Finding the biaxial strain in the (0001) plane that gives Sc3Al2N5 (R-3m) a chosen minimum direct gap

We want the minimum direct gap of Sc3Al2N5 (R-3m) to come to 1.41 eV, within 0.01 eV, and ask which biaxial strain in the (0001) plane achieves this. The answer comes from vdW-DF-cx calculations in SIESTA. The crystal structures used here had been relaxed beforehand with PBEsol. Only the settings -1.2, 0, +1.2 and +2.4 % are open to calculation, and no values in between can be tried.

The search opens with a run at +2.4 %, which gives 1.70 eV. Starting at an end of the range gave a value that was too high. That leaves a single direction to search in, and the next choice is +1.2 %. It yields 1.61 eV.

By a straight-line estimate from the two latest runs, we need about -1.5 %. The closest setting is -1.2 %, which gives 1.41 eV. This is within the tolerance, and the search ends here after three runs.

The following table summarizes each run described so far, keeping the order in which they were made.

| strain (%) | minimum direct gap (eV) |
|---|---|
| 2.4 | 1.70 |
| 1.2 | 1.61 |
| -1.2 | 1.41 |